For BaSrZr2O6 (P4/mmm) I look for the shear strain between [100] and [001] that brings the minimum direct gap to 3.614 eV within 0.010 eV. The runs are r2SCAN+rVV10 calculations done in VASP 6.6.1. Before these calculations I relaxed the crystal structures with a different method, r2SCAN. For this question I am restricted to runs at 0, +1.8, +3.6 and +5.4 %.

I start at 0 % and obtain 3.830 eV. I began at an extreme setting, and the value came out too high. That leaves the settings on a single side, and of these I take +3.6 % next. The result is 3.696 eV. The linear estimate through the last two points is +5.8 %. Taking the nearest available setting, +5.4 %, I obtain 3.619 eV. This result lies close enough to 3.614 eV, and the search ends after three runs.